The aim here is a maximum zone-centre phonon frequency without LO shift of 154.46 cm⁻¹ for ZnAu (CsCl type), accurate to 0.90 cm⁻¹, and the setting to vary is the biaxial strain in the (001) plane. All runs use PBEsol in GPAW 26.7.0. The calculations are limited to a fixed set of settings, namely -3.6, -2.4, -1.2 and 0 %, and no values in between are available.

The first calculation is done at 0 %. It gives 145.30 cm⁻¹. The first run used a setting at one end of the available range, and its value came out too low. Only settings on one side remain, so the next run uses -1.2 %. It gives 151.78 cm⁻¹. Since the change went the right way but not far enough, the next run is at -2.4 %. It gives 156.33 cm⁻¹. Here the search ends without a match. The settings -2.4 % and -1.2 % are neighbours, and the target of 154.46 cm⁻¹ falls between their results, but neither result lies within the tolerance. The closer of the two is -2.4 %, at 156.33 cm⁻¹. A straight line between the two results would reach the target at about -1.9 %.

Set out in sequence, the runs just described are as follows.

| strain (%) | max. phonon at Γ, no LO shift (cm⁻¹) |
|---|---|
| 0 | 145.30 |
| -1.2 | 151.78 |
| -2.4 | 156.33 |